# Search for a prescribed band gap among crystals that contain germanium

Among 11 crystals that contain germanium, we seek one with a band gap of 2.5 eV ± 0.2 eV, computing candidates in turn with r2SCAN using VASP. Each candidate's formation energy, taken from earlier calculations, is listed in the table.

| candidate | formation energy (eV/atom) |
|---|---|
| GeC3O8 (C2) | -1.126 |
| Rb2GePbO4 (C2) | -1.628 |
| GeSnS2 (R-3m) | -0.267 |
| PtGeTeS (R3m) | -0.037 |
| SiGeSn2O8 (Pmmn) | -2.051 |
| SiGe2Pb (P-4m2) | 0.204 |
| GeSnPb3 (Cm) | 0.191 |
| LuYGe2O7 (C2) | -2.862 |
| Si3Ge3Sn2 (Pm) | 0.109 |
| NaGeI3 (cubic perovskite) | -0.748 |
| MgZnGeO4 (Cm) | -2.001 |

Earlier results show that crystals that contain germanium with a higher formation energy mostly have a smaller band gap. The selection follows this trend. We start with MgZnGeO4, whose band gap comes out as 2.0 eV. To raise the result, the next candidate has a lower formation energy: SiGeSn2O8 at -2.051 eV/atom, yielding 2.5 eV. This crystal meets the target of 2.5 eV, ending the search after two runs.